### The pressure at which WMoN2 (P-3m1) reaches the wanted density

Our aim was to tune the pressure until the density of WMoN2 (P-3m1) came within 0.050 g/cm³ of 12.975 g/cm³. All runs were done in VASP with PBE. Only the settings 0, 4, 8 and 16 GPa were possible for the runs.

We started at 0 GPa and got 12.573 g/cm³. Since pressure raises the density and our value was too low, it made sense to try 8 GPa next. That run gave 12.841 g/cm³. We moved in the right direction, just not far enough. Going on to 16 GPa gives 13.091 g/cm³. The target of 12.975 g/cm³ lies between the results for 8 GPa and 16 GPa, which are neighbouring settings, but neither result is within the tolerance. The closest one is 16 GPa with 13.091 g/cm³. A straight line between the two results would reach the target at about 12.3 GPa.